Calculations with SevenNet-0 in SevenNet 0.13.0 are used to find which of 9 crystals of space group Pnma has a formation energy of -0.5956 eV/atom to within 0.0900 eV/atom, treating one candidate at a time. For all candidates, the mean atomic mass is available beforehand, as listed below.

| candidate | mean atomic mass (u) |
|---|---|
| SrCO3 | 30 |
| CaZrO3 | 36 |
| ZrRuP | 74 |
| NaSbO3 | 39 |
| Pt2Si | 139 |
| BaZrS3 | 65 |
| CaF2 | 26 |
| LiZnF3 | 26 |
| SnSO5 | 33 |

Earlier results for crystals of space group Pnma show that those with a higher mean atomic mass mostly have a higher formation energy. This guides the choice of candidates. Beginning with SrCO3, the calculation yields a formation energy of -2.3421 eV/atom. Since the value falls short of the target, the next candidate should have a higher mean atomic mass. The calculation for ZrRuP, whose mean atomic mass is 74 u, gives -1.1246 eV/atom. The result lies below the target. Moving to a higher mean atomic mass, the next candidate is Pt2Si (139 u), which gives -0.6446 eV/atom. This crystal is therefore the one sought, and the search ends here.